## Finding the biaxial strain in the (001) plane that gives ScRu (CsCl type) a chosen maximum zone-centre phonon frequency without LO shift

For ScRu (CsCl type), the goal is a maximum zone-centre phonon frequency without LO shift of 202.48 cm⁻¹, with a tolerance of 0.80 cm⁻¹. The setting to vary is the biaxial strain in the (001) plane, and each run is a PBE calculation in VASP. The available runs cover -1.5, -0.75, 0, +0.75 and +1.5 % and nothing in between.

The search opens at −1.5 %, where the result is 218.62 cm⁻¹. An extreme setting was tried first, and the result was too high. The settings on the far side of it do not exist, so the search turns to 0 %. This run gives 210.08 cm⁻¹.

The last two results, joined by a straight line, suggest about +1.33 %. At +1.5 %, the nearest setting on offer, the value is 202.82 cm⁻¹. This result falls inside the tolerance, and the search stops here.

All of the runs discussed above are gathered here in the order they were performed.

| strain (%) | max. phonon at Γ, no LO shift (cm⁻¹) |
|---|---|
| −1.5 | 218.62 |
| 0 | 210.08 |
| 1.5 | 202.82 |